We look for the biaxial strain in the (001) plane that brings the volume per atom of Au3Pd2Pt2Rh (P2/m) to 15.91 Å³, within 0.03 Å³, using PBE calculations in VASP. Each candidate setting must come from this list: -3, -2, -1 and 0 %.

The search opens at -1 % with a result of 16.00 Å³. The current value is too high. It is known that stretching a crystal usually gives it more volume, so the search shifts to -3 % and finds 15.71 Å³. A linear estimate from the last two results points to about -1.6 %. We run the closest setting, -2 %, and get 15.85 Å³. No setting meets the target. The neighbours -2 % and -1 % bracket 15.91 Å³, but both miss it by more than the tolerance allows. Of the two, -2 % comes closest with 15.85 Å³, and a straight line between them crosses the target near -1.6 %.